Calculations with SevenNet-l3i5 in SevenNet 0.13.0 are used to find the biaxial strain in the (010) plane for which MgSiO3 (P2_1/c) attains a strain normal to the plane of 1.21 %, to within 0.10 %. The settings considered here are restricted to -1.6, -0.8, +0.8 and +1.6 %.

An initial run is made at -0.8 % and results in 0.57 %. It is known that a crystal that is stretched in a plane usually gets thinner across it. With the current value too low, the calculation was therefore repeated at -1.6 %, which yielded 1.17 %. This lies within the tolerance, and the search was concluded after two runs.